Density of states near the Fermi level across crystals of space group P-3m1

Which of 8 crystals of space group P-3m1 gives a density of states near the Fermi level of 0.816 states/eV per atom? We accept results within 0.020 states/eV per atom. Calculations use AM05 in VASP 6.6.1, one candidate at a time. The geometries come from an earlier relaxation with r2SCAN. Each candidate comes with a known mean atomic mass, shown here.

```json
[
  {"candidate": "K2RhF6", "mean atomic mass (u)": 32.8},
  {"candidate": "CaZn2Sb2", "mean atomic mass (u)": 82.9},
  {"candidate": "In3Ni2", "mean atomic mass (u)": 92.4},
  {"candidate": "HfWN2", "mean atomic mass (u)": 97.6},
  {"candidate": "HfMoN2", "mean atomic mass (u)": 75.6},
  {"candidate": "ZrHfN2", "mean atomic mass (u)": 74.4},
  {"candidate": "HfCrN2", "mean atomic mass (u)": 64.6},
  {"candidate": "K2IrF6", "mean atomic mass (u)": 42.7}
]
```

Earlier results for crystals of space group P-3m1 show a trend. Those with a higher mean atomic mass mostly have a lower density of states near the Fermi level. We use this to guide the choice. Candidate 1 is In3Ni2. It gives 0.338 states/eV per atom. Since the value is too low, we look for a lower mean atomic mass. K2IrF6 has 42.7 u. It gives 0.812 states/eV per atom. This is the crystal the search was after. It took two runs to find it.